Task: find which of 10 crystals that contain carbon had a mean nearest-neighbour distance of 2.25 Å, within 0.01 Å. The mean nearest-neighbour distance was calculated with r2SCAN in VASP 6.6.1, one candidate at a time.

The table gives the known mean atomic mass of every candidate.

```
candidate   structure  mean atomic mass (u)
Al2AsCNO         R-3m                 28.48
TaNb2CO2           Cm                 68.46
Si2Ge3Pb2C         Pm                 87.56
Si8Ge5C3           Pm                 38.99
HfSi2C3          P3m1                 45.12
TaSiC2             Pm                 58.26
MgAl2C2         P-3m1                 20.46
SiPbC2         P6_3mc                 64.83
TaNb2CN2         P3m1                 67.80
Nb3VWC5           R3m                 57.36
```

Previous results for crystals that contain carbon had shown that the mean nearest-neighbour distance was mostly larger where the mean atomic mass was higher. This was used to pick candidates.

A first calculation on TaNb2CN2 gave a mean nearest-neighbour distance of 2.23 Å.

Too low, so a crystal with a higher mean atomic mass was taken next: TaNb2CO2 (mean atomic mass 68.46 u). It gave 2.23 Å.

The last result was below the target. Next was Si2Ge3Pb2C, chosen for its higher mean atomic mass of 87.56 u, and it gave 2.25 Å.

Its result lay within the tolerance, so this was the crystal looked for. The search ended after three runs.